Goal: a density of 5.801 g/cm³, within 0.100 g/cm³, among 10 crystals with the cubic perovskite structure. One candidate per run, calculated with revTPSS in VASP.

The mean atomic mass is available for all candidates beforehand:

```
candidate  mean atomic mass (u)
LaScO3                       46
SrTiO3                       37
AlInO3                       38
CaTiO3                       27
CaSnO3                       41
ScAlO3                       24
BaTiO3                       47
GaInO3                       47
LaTiO3                       47
BaSnO3                       61
```

Earlier results for crystals with the cubic perovskite structure indicate that those with a higher mean atomic mass mostly have a higher density, and the search uses this.

Run 1: CaTiO3, giving 3.871 g/cm³. Next, with a higher mean atomic mass: LaScO3 (46 u), giving 5.736 g/cm³. This crystal is the match, found after two runs.